The task is to find, among 13 crystals that contain scandium, one with a density of 5.547 g/cm³ within 0.100 g/cm³. Candidates are calculated one by one with PBE in the unnamed plane-wave code.

The table lists the known mean atomic mass of every candidate.

```
candidate    structure  mean atomic mass (u)
BaScC2            Cmcm                 51.58
ScGa3As2        P6/mmm                 67.33
Ba3Sc       Cu3Au type                114.24
Sc3C          P6_3/mmc                 36.72
Sc5S             P-6m2                 42.81
ScHBr2          P4/mmm                 51.44
Sc2HfN2         I4/mmm                 59.28
ScBi       zinc blende                126.97
ScGa4           P4/mmm                 64.77
Sc3Ga2As        P6/mmm                 58.21
Sc3PdRu          Pm-3m                 68.47
NaSc             Fd-3m                 33.97
Sc2GaS            Cmmm                 47.92
```

The search is guided by a trend seen in earlier results for crystals that contain scandium: where the mean atomic mass is higher, the density is mostly higher as well.

The search starts with Sc5S, which gives 3.103 g/cm³. This is too low, so the next candidate has a higher mean atomic mass: Ba3Sc, at 114.24 u. It gives 3.856 g/cm³. Too low, so the search moves to a higher mean atomic mass. The choice is ScBi, with 126.97 u, which gives 5.511 g/cm³. This crystal meets the target of 5.547 g/cm³ within the tolerance and is the one that was looked for.